Which of the crystals that contain oxygen has the wanted density

Here 17 crystals that contain oxygen are searched for a density of 3.400 g/cm³, within 0.200 g/cm³. PET-OMat-S runs in UPET take them one after another. Known in advance, the mean atomic mass of each candidate is listed below:

```
candidate           mean atomic mass (u)
Ti3NbO8 (P2/m)                     30.37
Zr3SnO8 (R-3)                      43.36
LiSiBO4 (I-4)                      15.69
HfTiV2O8 (P2)                      38.02
TiTa2NbO8 (Pmmm)                   52.56
CsGaRe2O6 (P4/mmm)                 67.10
HfNbO4 (P-4m2)                     55.90
TiV2RuO6 (R3)                      34.68
TlNiO3 (R3c)                       62.21
AlAsO4 (I-4)                       27.65
AlNi2Cu3O6 (C2/m)                  35.92
KAs2HO6 (P2_1/c)                   28.59
HfTi2MoO8 (P422)                   41.51
NbRuO4 (Cmmm)                      43.00
ZrO2 (rutile)                      41.07
In2Sn2O7 (Fd-3m)                   52.64
CoNi3O4 (Cmmm)                     37.38
```

Earlier results for crystals that contain oxygen show that a higher mean atomic mass mostly goes with a higher density. This guides the choice.

Starting with AlNi2Cu3O6 gives 5.517 g/cm³.

To bring the value down, the next candidate has a lower mean atomic mass: LiSiBO4 (15.69 u). It returns 2.678 g/cm³.

To bring the value up, the next candidate has a higher mean atomic mass: AlAsO4 (27.65 u). It returns 2.695 g/cm³.

Too low. A crystal with a higher mean atomic mass comes next: TiV2RuO6, at 34.68 u. It gives 5.394 g/cm³.

The last two points suggest, on a straight line, a mean atomic mass of about 29.49 u. With 30.37 u, Ti3NbO8 is the closest remaining choice, giving 4.545 g/cm³.

A straight line through the last two results puts the target at a mean atomic mass of about 24.56 u. Closest among those left is KAs2HO6 (28.59 u), which gives 3.340 g/cm³.

This is the crystal that was looked for.